Setting the pressure for a given volume per atom of RbYS2 (R-3m)

The volume per atom of RbYS2 (R-3m) is to be brought to 25.5 Å³, within 0.1 Å³, by choice of the pressure. Runs at several settings are calculated with PBEsol in VASP. Runs can be performed at the following settings only: 0, 0.5, 1 and 2 GPa.

A starting run at 0 GPa yields 26.4 Å³. It is known that pressure lowers the volume per atom. With the current value too high, the search was therefore moved to 0.5 GPa, which gave 26.1 Å³. The last step went the right way but not far enough, so 1 GPa is tried next. It gives 25.9 Å³. The last two runs are joined by a straight line, which meets the target at about 2.00 GPa. The nearest setting, 2 GPa, gives 25.4 Å³. The result lies close enough to the target, and no further runs are needed. In total, four runs were made.